To find the pressure giving Co3Pt (Cu3Au type) a mean nearest-neighbour distance of 2.518 Å (tolerance 0.003 Å), a series of PBEsol calculations was run in VASP 6.6.1. Runs are limited to 0, 5, 10, 15 and 20 GPa.

At 15 GPa, the calculated value is 2.503 Å.

So far the value is too low. It is known that pressure usually brings the atoms closer together. The next setting is therefore 10 GPa, which gives 2.517 Å. This meets the target of 2.518 Å within the tolerance, and the search stops here.